Screening crystals that contain platinum for a target net spin moment per atom

Using VASP with rVV10, the workflow calculates the net spin moment per atom of 13 crystals that contain platinum one by one until it finds a value of 1.198 μB, within 0.060 μB.

Each candidate's density of states near the Fermi level has been calculated before, and the table below summarizes these results.

| candidate | structure | DOS within 0.2 eV of the Fermi level (states/eV per atom) |
|---|---|---|
| Mn3Pt | Cu3Au type | 1.2 |
| PtMoSeS3 | Pm | 0.3 |
| FePtH4O4 | P2/m | 0.3 |
| Fe3Pt | Cu3Au type | 1.2 |
| VPt2S6 | C2/m | 0.5 |
| CrPtS4 | P2/m | 0.5 |
| VPtSe2S2 | C2/m | 0.4 |
| CoNi2PtB2 | Fmm2 | 0.7 |
| VPtSnS6 | Cm | 0.5 |
| VPtTe4 | P2/m | 0.6 |
| FePt | WC type | 0.9 |
| FePt2 | P-3m1 | 0.8 |
| Pt2MoS6 | C2/m | 0.3 |

The choice is guided by earlier results for crystals that contain platinum, where the net spin moment per atom is mostly larger when the density of states near the Fermi level is higher. Beginning with VPtSe2S2, the workflow obtains a net spin moment per atom of 0.193 μB. With the last result too low, FePt2 is chosen next for its higher density of states near the Fermi level of 0.8 states/eV per atom. Its calculation gives 1.223 μB. This crystal is therefore the one the search was looking for, and the search ends after two runs.